# Finding the share of Pb replaced by Cd that gives CsPbF3 (cubic perovskite) a chosen density

Using VASP with PBEsol, we search for the share of Pb replaced by Cd at which CsPbF3 (cubic perovskite) reaches a density of 5.88 g/cm³, within 0.02 g/cm³. Calculations are available only at the following settings: 0, 33.3, 66.7 and 100 %.

At 0 %, the first calculation gives 5.93 g/cm³. Since the first run already sat at one end of the range of settings and its value was too high, the remaining candidates all lie on one side of it. Of these, 33.3 % comes next, and it gives 5.87 g/cm³. The result lies within the tolerance, so no further runs are needed.